Which of 12 films that contain oxygen has a work function of 3.8 eV, to within 0.1 eV? Calculations with PBE in the unnamed plane-wave code, one candidate at a time, answer this. From previous calculations, the mean nearest-neighbour distance of each candidate is as follows.

```json
[
  {"candidate": "ZrTi2O(100)", "crystal structure": "Cmmm", "film": "7.0 Å", "mean nearest-neighbour distance (Å)": 2.14},
  {"candidate": "Zr3HfO8(010)", "crystal structure": "Immm", "film": "3.5 Å", "mean nearest-neighbour distance (Å)": 2.06},
  {"candidate": "Sr4As2O(100)", "crystal structure": "I4/mmm", "film": "7.3 Å", "mean nearest-neighbour distance (Å)": 2.75},
  {"candidate": "VO2(100)", "crystal structure": "–", "film": "9 Å, O at the surface", "mean nearest-neighbour distance (Å)": 1.84},
  {"candidate": "Na3WMo2O6(100)", "crystal structure": "C2/m", "film": "10.1 Å", "mean nearest-neighbour distance (Å)": 2.08},
  {"candidate": "HfWO4(100)", "crystal structure": "P-1", "film": "15.0 Å", "mean nearest-neighbour distance (Å)": 2.03},
  {"candidate": "TiTaO4(110)", "crystal structure": "I4_1md", "film": "7.1 Å", "mean nearest-neighbour distance (Å)": 1.91},
  {"candidate": "Sr8Pb4As6O3(100)", "crystal structure": "–", "film": "7 Å, Pb at the surface", "mean nearest-neighbour distance (Å)": 2.71},
  {"candidate": "CoCu2O3(100)", "crystal structure": "Pmmn", "film": "5.7 Å", "mean nearest-neighbour distance (Å)": 1.79},
  {"candidate": "Fe2TeO6(001)", "crystal structure": "P4_2/mnm", "film": "4.5 Å", "mean nearest-neighbour distance (Å)": 1.88},
  {"candidate": "TiCoO3(0001)", "crystal structure": "R-3", "film": "9.3 Å", "mean nearest-neighbour distance (Å)": 1.90},
  {"candidate": "SrRuO3(001)", "crystal structure": "Pnma", "film": "8.4 Å", "mean nearest-neighbour distance (Å)": 2.06}
]
```

The choice is guided by earlier results for films that contain oxygen, in which candidates with a larger mean nearest-neighbour distance mostly have a smaller work function. The first candidate is Sr4As2O(100), and its work function comes out as 2.9 eV. The value falls short of the target, which points to a smaller mean nearest-neighbour distance. The next candidate is Sr8Pb4As6O3(100), with 2.71 Å, giving 3.3 eV. The result is too low. Choosing a smaller mean nearest-neighbour distance, we take ZrTi2O(100), whose mean nearest-neighbour distance is 2.14 Å, and get 3.8 eV. That matches the target of 3.8 eV, and the search stops after three runs.